**Biaxial strain in the (001) plane needed for a given minimum direct gap in MgGa4CdO8 (F-43m)**

Which biaxial strain in the (001) plane gives MgGa4CdO8 (F-43m) a minimum direct gap of 2.088 eV, within 0.005 eV? Runs with PBEsol in GPAW settle it. Atomic positions and cells were first relaxed with PBE. Calculations can be done at -2, -1, 0, +1 and +2 % and at no other setting.

Starting at 0 % gives 2.074 eV. The result is too low, and a single run cannot tell which way to move. At +1 % it is 1.985 eV. The last step moved away from the target, so the search turns to -1 % on the other side. It gives 2.087 eV. That result is close enough to 2.088 eV. The search stops after three runs.